I looked for the share of Sc replaced by Ti at which ScRu (CsCl type) has a Young's modulus of 265.08 GPa, within 7.00 GPa. The runs used PET-OMAD-S in UPET. Keep in mind that the settings are limited to 0, 25, 50, 75 and 100 %.

First I tried 0 %. The result was 131.28 GPa. My first run was at an end of the range. The value came out too low. That leaves settings on one side only, so I moved to 50 %. It gives 189.93 GPa. The value moved the right way but didn't get there. So I pushed on to 75 %, which gave 233.50 GPa. Drawing a straight line through the last two points gives about 93 %. The closest I could run was 100 %, which gave 265.02 GPa. This lies within the tolerance of the target. The search took four runs.